Aim: to find the share of Ga replaced by Al at which the band gap of Ga2CdSe4 (I-4) reaches 2.052 eV, within 0.040 eV. Method: r2SCAN calculations in GPAW. The available settings are limited to 0, 25, 50, 75 and 100 %, and each run uses one of these.

Starting at 50 %, the calculation yields 2.174 eV. This is too high. As the direction is not yet known, a second run is made at 75 %, giving 2.346 eV.

A straight line through the last two runs reaches the target at about 32 %. The nearest available setting is 25 %, which gives 2.058 eV. This meets the target of 2.052 eV within the tolerance, and the search stops here.